### Setting the thickness of a film with (11-20) faces to reach a wanted band gap for MgZn2O3 (P3m1)

We want the thickness of a film with (11-20) faces that brings the band gap of MgZn2O3 (P3m1) to 2.269 eV, with a tolerance of 0.010 eV. To find it, we run calculations with r2SCAN+D3(BJ)-ATM in the unnamed code at several settings. Only the settings 4.9, 6.5, 8.2 and 9.8 Å are open to us, so we work with these.

The first run, at 8.2 Å, gives 2.171 eV.

We are below the target and need a second point to find the direction. At 6.5 Å, the result is 2.276 eV.

That is close enough to the target of 2.269 eV, and we can stop.